This section determines the biaxial strain in the (11-20) plane at which the mean nearest-neighbour distance of ZrMoN2 (P-3m1) reaches 2.244 Å, within 0.001 Å. The question is answered by calculations with PET-MAD-S 1.6 in UPET 0.3.1. For this purpose, computations are limited to the values 0, +0.5, +1 and +1.5 %.

The search begins at 0 %, where the result is 2.233 Å. The result so far is too low. The relation that stretching a crystal usually moves its atoms apart determines the side on which the search continues, and the calculation at +0.5 % yields 2.237 Å.

Drawing a straight line through the two most recent runs gives an estimate of about +1.38 %. Of the available settings, +1.5 % lies nearest, and the run there gives 2.244 Å. With this result the target of 2.244 Å is met within the tolerance, and the search is complete.

The following table summarizes all runs in the order in which they were performed.

| strain (%) | mean nearest-neighbour distance (Å) |
|---|---|
| 0 | 2.233 |
| 0.5 | 2.237 |
| 1.5 | 2.244 |